The task here is to find the thickness of a film with (001) faces at which the mean nearest-neighbour distance of BeAu (P2_13) comes to 2.3308 Å, within 0.0030 Å. We answer it by calculation with r2SCAN in VASP 6.6.1. For this question the available settings are 4.7, 7, 9.3 and 11.6 Å, and the answer must be drawn from among them.

A first calculation at 7 Å yields 2.3616 Å. Since the value is too high and a single run gives no direction, a further run follows at 11.6 Å. It gives 2.3985 Å. The result moved away from the target, so the next run lies on the opposite side, at 4.7 Å. It gives 2.3295 Å. The target of 2.3308 Å is thus met within the tolerance, and the search ends.